The target for Si3Ge3N8 (Cc) is a density of 4.70 g/cm³, within 0.03 g/cm³. The setting to find is the share of Ge replaced by Sn, and PBEsol calculations in the unnamed plane-wave code are used for it. The available settings are 0, 33.3, 66.7, 83.3 and 100 %, and no others.

The search begins at 33.3 %, with a result of 4.53 g/cm³. That falls short of the target. A second run at 66.7 % should show the direction, and it gives 4.72 g/cm³. That matches 4.70 g/cm³ within the tolerance, so no more runs are needed.